This example shows how to search for the share of Hf replaced by Zr that brings the lattice parameter c of HfO2 (Pca2_1) to 5.069 Å, within 0.003 Å. Each run is a PBEsol calculation in VASP. We are limited to a fixed set of settings here, namely 0, 25, 50, 75 and 100 %, so no other values can be chosen.

At 25 %, the first run comes out at 5.034 Å.

We are below the target, and we cannot tell from one result which way to go. A run at 75 % gives 5.061 Å.

Fitting a straight line to the last two runs puts the target at about 90 %. Running at the nearest available setting, 100 %, we obtain 5.074 Å.

No setting meets the tolerance. The target of 5.069 Å falls between the results for 75 % and 100 %, which are next to each other in the list of settings. Of these, 100 % comes closest, giving 5.074 Å. Drawing a straight line between the two results suggests the target would be reached at roughly 90 %.